## Selecting from films that contain tellurium by ionisation energy

We look for a crystal among 10 films that contain tellurium whose ionisation energy is 4.73 eV, to within 0.03 eV. Each candidate is calculated in turn with optB86b-vdW, using VASP 6.6.1. Structural relaxation had been done separately, with PBEsol, prior to the calculations reported here.

For each candidate, the band gap is already known from previous calculations. The values are:

```
candidate         crystal structure                     film  band gap (eV)
Hg2Pb3Te5(11-20)                  –  11 Å, Hg at the surface            0.2
GeTe(11-20)                     R3m                   22.9 Å            0.4
Ge2TeS(11-20)                   R3m                    4.0 Å            0.9
HgCdTe2(11-20)                 P3m1                    6.9 Å            1.4
InCuTe2(110)                  I-42d                    8.7 Å            0.8
Pb5TeSe4(100)                  C2/m                   12.6 Å            0.7
CdPbTe2(11-20)                 R-3m                    4.4 Å            1.0
GeSnTe2(010)                     Cm                    8.6 Å            0.4
MnTe(11-20)                wurtzite                    4.4 Å            0.3
LiGaTe2(11-20)                  R3m                    8.7 Å            1.0
```

Earlier results for films that contain tellurium show that those with a larger band gap mostly have a higher ionisation energy. This guides the choice of the next candidate.

Starting with CdPbTe2(11-20), we obtain an ionisation energy of 5.00 eV.

The result lies above the target. We therefore move to a smaller band gap and calculate Pb5TeSe4(100) (0.7 eV), which yields 4.74 eV.

This crystal is the one sought, and the search ends with two runs in total.